Which of the 13 crystals of space group P4_2/mnm has a formation energy of -0.5571 eV/atom, to within 0.1000 eV/atom? Calculations with r2SCAN in the unnamed plane-wave code answer this, taking one candidate at a time.

The table lists the mean nearest-neighbour distance of each candidate as obtained in earlier calculations.

| candidate | mean nearest-neighbour distance (Å) |
|---|---|
| MgCu4P2 | 2.34 |
| In3Ru | 2.67 |
| HfO2 | 2.09 |
| AlP | 2.36 |
| AlN | 1.86 |
| Li2TiF6 | 1.90 |
| ZrO2 | 2.10 |
| Ga2MoO6 | 1.92 |
| V8N | 2.20 |
| MgSb2O6 | 1.99 |
| NbNi4P2 | 2.26 |
| NiF2 | 1.99 |
| Al2MoO6 | 1.89 |

The choice is guided by earlier results for crystals of space group P4_2/mnm, in which a larger mean nearest-neighbour distance was mostly accompanied by a higher formation energy. Starting with MgSb2O6, the calculated formation energy is -1.9531 eV/atom. Since the value lies below the target, NbNi4P2 is chosen for its larger mean nearest-neighbour distance of 2.26 Å. It yields -0.6608 eV/atom. A straight line through the last two results puts the target at a mean nearest-neighbour distance of about 2.28 Å. Of the crystals left, MgCu4P2 comes nearest, with 2.34 Å, and gives -0.2628 eV/atom. The search ends without a result. From the results so far and the rule that guided the search, the wanted crystal should have a mean nearest-neighbour distance between 2.26 Å and 2.34 Å. No untried candidate lies in this range. The closest result is that of NbNi4P2, -0.6608 eV/atom.